The aim is to find the thickness of a film with (110) faces at which BP (zinc blende) reaches a mean nearest-neighbour distance of 1.9245 Å, to within 0.0010 Å. We use r2SCAN+D4 calculations, run in the unnamed code. The settings we can compute are limited to 6.4, 8, 9.6 and 11.3 Å.

The starting point is 11.3 Å, with a result of 1.9293 Å. A first run at the outermost setting gave a value that was too high. The only way to go from there is toward the other end, so we tried 8 Å next and got 1.9200 Å. With the target between the values at 8 Å and 11.3 Å, a run at 9.6 Å, which sits between them, is the obvious next step. It gives 1.9242 Å. With that, the result is within the tolerance and the search is done.